### Identifying a crystal with the required density among crystals of two elements

This section describes a search among 13 crystals of two elements for one whose density equals 4.558 g/cm³, within 0.500 g/cm³. Each candidate is calculated individually with PET-OMat-S in UPET.

For all candidates, the mean atomic mass is available in advance. The values are as follows.

```
candidate	structure	mean atomic mass (u)
Li3P	P6/mmm	13
Fe2N	P-3m1	42
TiP	P6_3/mmc	39
CuW	P4/mmm	124
Fe3P	I-4	50
Si3Sb4	I-43d	82
YNi3	Cu3Au type	66
Li3Ge2	P4/mbm	33
Al6Ir	I4/mmm	51
VPt3	Cu3Au type	159
CaPd5	P6/mmm	95
Cu3Ru	Pmmm	73
RhRu	P2/m	102
```

The selection of candidates is guided by earlier results for crystals of two elements, in which a higher mean atomic mass mostly goes with a higher density.

The first calculation is carried out for Al6Ir and yields a density of 5.308 g/cm³.

The target has been exceeded, which calls for a lower mean atomic mass. The next candidate is TiP, with 39 u, and the result is 4.228 g/cm³.

This is the crystal that was sought, and the search concludes here.